Which of these 15 crystals of two elements has a minimum direct gap of 1.569 eV, within 0.200 eV? We find out by calculating one candidate after another with r2SCAN+D3(BJ) in VASP 6.6.1. Each candidate with its mean atomic mass, which we already have:

\begin{tabular}{lr}
\hline
candidate & mean atomic mass (u) \\
\hline
HgBr2 (P4\_2/nmc) & 120.13 \\
HfSe2 (R-3m) & 112.14 \\
SiO2 (P3\_121) & 20.03 \\
SiO2 (P2\_1) & 20.03 \\
ZrS2 (P6\_3/mmc) & 51.78 \\
Bi2Se3 (Pnma) & 130.97 \\
CaO (rock salt) & 28.04 \\
Ag2O (Pn-3m) & 77.25 \\
Se2C (Pbcn) & 56.65 \\
SiTe2 (Ibam) & 94.43 \\
ZrI4 (P2/c) & 119.76 \\
S3Cl2 (P2\_1/c) & 33.42 \\
HBr (I4mm) & 40.46 \\
InSe (R3m) & 96.90 \\
PI3 (P6\_3) & 102.92 \\
\hline
\end{tabular}

Earlier results on crystals of two elements link the two properties. Where the mean atomic mass is higher, the minimum direct gap is mostly smaller, and this guides which candidate to try.

We start with SiO2 (P2_1), which gives 6.387 eV.

Since that is too high, we pick a crystal with a higher mean atomic mass, namely HfSe2 at 112.14 u. It gives 1.762 eV.

This crystal meets the condition, and the search ends here.